Searching crystals of space group C2/m for a chosen formation energy

Using MACE with MACE-MPA-0, the formation energy is calculated for one candidate at a time, to find which of 13 crystals of space group C2/m has a value of -0.9119 eV/atom, within 0.1000 eV/atom. The mean nearest-neighbour distance of each candidate is already known from earlier calculations and is listed in the table below.

```
candidate  mean nearest-neighbour distance (Å)
In2SiGeO7                                1.781
Zr4VCr2N7                                2.147
MoSiGe                                   2.615
MgZnSiO4                                 1.792
AlIn3N4                                  2.198
TiTaAl6                                  2.669
FeNi3                                    2.503
Fe4NiPtB6                                1.964
NaAuO2                                   2.150
Si3SnO8                                  1.816
Hf3GeO8                                  1.994
MgZn2                                    2.757
Sr2HfSnO6                                2.169
```

For crystals of space group C2/m, previous calculations suggest that a larger mean nearest-neighbour distance usually goes together with a higher formation energy. The search made use of this trend.

Zr4VCr2N7 is calculated first, with a result of -1.2094 eV/atom.

The result lies below the target, so AlIn3N4 is tried next, as its mean nearest-neighbour distance is larger (2.198 Å). It gives -0.0336 eV/atom.

This is too high, so the next candidate has a smaller mean nearest-neighbour distance: NaAuO2, with 2.150 Å. It gives -0.9029 eV/atom.

After three runs, NaAuO2 is found to meet the target, with -0.9029 eV/atom.